From 12 crystals of three elements, find one with a longitudinal speed of sound of 5.9 km/s, to within 0.2 km/s. Candidates are calculated singly with SevenNet-0 in SevenNet. For each candidate, earlier calculations provide the mean nearest-neighbour distance:

| candidate | structure | mean nearest-neighbour distance (Å) |
|---|---|---|
| ScNiSb | half-Heusler | 2.652 |
| ThNi2H2 | P6/mmm | 1.913 |
| MnHI | P6_3/mmc | 2.171 |
| YAlO3 | R32 | 2.026 |
| GaB3P4 | P-43m | 2.037 |
| Hg3TeS2 | P3m1 | 2.630 |
| SiGe6Pb | Amm2 | 2.526 |
| ZrHf4Al3 | P-6m2 | 3.041 |
| BaGa4Sn | P3m1 | 2.882 |
| Ga5AsP4 | I-4m2 | 2.394 |
| ScAlO3 | R3m | 1.926 |
| Ta2NbC3 | Amm2 | 2.272 |

Since earlier results for crystals of three elements mostly pair a larger mean nearest-neighbour distance with a lower longitudinal speed of sound, this trend directs the search.

The search begins with BaGa4Sn, which gives 2.6 km/s. To bring the value up, Ta2NbC3 is taken next, since its mean nearest-neighbour distance is smaller (2.272 Å). The result is 5.9 km/s. This is the crystal that was looked for, so the search ends here.